Using SevenNet-l3i5 in SevenNet 0.13.0, we calculate the density of Fe9CoPt2 (C2/m) at several settings of the biaxial strain in the (001) plane, looking for the one that gives 10.222 g/cm³ within 0.020 g/cm³. Runs are available at 0, +1.5, +3 and +4.5 % and at no other settings.

Our starting point is 0 %, which gives 10.369 g/cm³.

A value that is too high can be corrected with some basic physics: stretching a crystal usually lowers its density. So we move to +3 %. This gives 10.088 g/cm³.

A straight line through the last two runs reaches the target at about +1.6 %. The nearest available setting is +1.5 %, which gives 10.225 g/cm³.

That is within the tolerance, and no further runs are needed.